We look among 11 tungsten-doped crystals that contain oxygen for one with a change in volume per atom of 1.8 %, within 0.1 %. The change in volume per atom is calculated for one candidate at a time, with r2SCAN in the unnamed plane-wave code.

For each candidate, the distance to the site's neighbours is known from earlier calculations. The values are as follows.

```
candidate,crystal structure,defect,mean distance to neighbours (Å)
Li5TaO5,C2/m,"W-doped, cell of 66 atoms",1.972
ScVO4,I4_1/amd,"W-doped, cell of 36 atoms",1.765
Ti4O5,I4/m,"W-doped, cell of 36 atoms",2.124
Sr2TiO4,I4/mmm,"W-doped, cell of 63 atoms",1.943
BiVO4,I4_1/a,"W-doped, cell of 24 atoms",1.817
Nb4O5,P4_2/nmc,"W-doped, cell of 36 atoms",2.115
ScV2AgO7,C2,"W-doped, cell of 33 atoms",1.801
YVO4,I4_1/a,"W-doped, cell of 24 atoms",1.789
Mg3Nb6O11,P-3m1,"W-doped, cell of 40 atoms",2.100
Ba2Nb5O9,P4/mmm,"W-doped, cell of 32 atoms",2.076
Nb2O5,Pbam,"W-doped, cell of 28 atoms",1.869
```

Earlier results for tungsten-doped crystals that contain oxygen show that a larger distance to the site's neighbours mostly goes with a smaller change in volume per atom. This guides the choice. A first calculation, for W-doped ScV2AgO7, gives 0.5 %. Since this is too low, a crystal with a smaller distance to the site's neighbours is taken next: W-doped ScVO4, with a distance to the site's neighbours of 1.765 Å, which gives 1.8 %. This crystal is the one sought, and the search stops.